**Minimum direct gap of Cs2Sn4Br5Cl5 (Cm) as a function of strain along [100] under uniaxial stress**

For Cs2Sn4Br5Cl5 (Cm), the strain along [100] under uniaxial stress is sought at which the minimum direct gap equals 3.846 eV to within 0.007 eV. The runs are done with HSE06@PBE in GPAW 26.7.0. All calculations use crystal structures relaxed previously with PBE. The available settings are limited to -2.4, -1.2, 0, +1.2 and +2.4 %.

Starting at 0 % gives a value of 3.892 eV.

This is too high, and one run does not show which way to go. A second run at −1.2 % gives 3.846 eV.

This meets the target of 3.846 eV within the tolerance, and the search stops after two runs.